This page tracks a search through 11 films with (110) faces that contain oxygen for an electron affinity of 3.134 eV within 0.100 eV, with each candidate calculated separately in CP2K at the LDA level. Earlier calculations already give the mean nearest-neighbour distance of each candidate, as listed in the table below.

| candidate | crystal structure | film | mean nearest-neighbour distance (Å) |
|---|---|---|---|
| MgO(110) | rock salt | 8.8 Å | 2.034 |
| Mg2ZnGeO4(110) | – | 8 Å, Ge at the surface | 2.075 |
| LaSO(110) | Cmce | 10.9 Å | 2.209 |
| ZnO(110) | zinc blende | 9.7 Å | 1.906 |
| ZrO2(110) | I4_1/amd | 5.7 Å | 1.950 |
| ScAsO4(110) | I4_1/amd | 7.1 Å | 1.764 |
| TiO2(110) | I4_1/amd | 4.0 Å | 1.812 |
| YPO4(110) | I4_1/amd | 7.3 Å | 1.659 |
| Mn2As2O7(110) | C2/m | 10.4 Å | 1.760 |
| Mg2ZnSnO4(110) | – | 8 Å, Sn at the surface | 2.094 |
| MgZnO2(110) | P4/mmm | 4.3 Å | 2.101 |

Since earlier results for films with (110) faces that contain oxygen show that those with a larger mean nearest-neighbour distance mostly have a smaller electron affinity, we let the mean nearest-neighbour distance guide which candidate comes next.

The first candidate is Mn2As2O7(110), and its electron affinity comes out as 4.461 eV. Because the result is too high, we choose ZrO2(110) next, whose mean nearest-neighbour distance of 1.950 Å is larger. Its value is 3.117 eV. This is the crystal we were looking for, so the search ends here, after two runs.